# Target volume per atom among crystals of space group Imma that contain fluorine

Candidates are taken from 10 crystals of space group Imma that contain fluorine and calculated one by one with VASP 6.6.1 at the PBE+U level, until one has a volume per atom within 0.20 Å³ of 15.74 Å³. Each candidate is listed with its known mean atomic mass.

| candidate | mean atomic mass (u) |
|---|---|
| KMgMnF6 | 26 |
| RbVNiF6 | 34 |
| CsCoNiF6 | 41 |
| CsFePdF5 | 49 |
| NaCaNi2F7 | 28 |
| RbFePtF5 | 54 |
| CaLiFe2F7 | 27 |
| NaMn3F7 | 29 |
| VMnAg2F7 | 41 |
| KMn2CdF7 | 36 |

Earlier results for crystals of space group Imma that contain fluorine show that those with a higher mean atomic mass mostly have a larger volume per atom. This guides the choice of candidates.

The search starts with RbFePtF5, which gives 16.88 Å³.

The result exceeds the target. The next choice, CsFePdF5, has a lower mean atomic mass of 49 u and gives 17.72 Å³.

For CsFePdF5, the deviation from the target increased despite the trend in mean atomic mass. The rule of thumb does not hold in every case. Since the value is above the target, KMn2CdF7 is chosen for its lower mean atomic mass (36 u). Result: 15.04 Å³.

The value is too low. CsCoNiF6, whose mean atomic mass is higher at 41 u, is calculated next and gives 15.65 Å³.

This crystal fits the search, which ends after four runs.